The question is at which biaxial strain in the (0001) plane the density of TaNbN2 (P-6) reaches 11.17 g/cm³, within 0.02 g/cm³. I answered it with PET-OMat-S calculations in UPET 0.3.1. We can only run at -2.4, -1.6, -0.8 and 0 %, which means the closest match among those is the best we can report.

At 0 %, the first calculation comes out at 10.78 g/cm³.

The current value is too low, and stretching a crystal usually lowers its density. That makes -0.8 % the sensible next step. It gave 10.91 g/cm³.

A straight line through the last two runs hits the target at about -2.40 %. The nearest setting available is -2.4 %, which gives 11.16 g/cm³.

That sits within the tolerance of the target, so no further runs are needed. Total: three runs.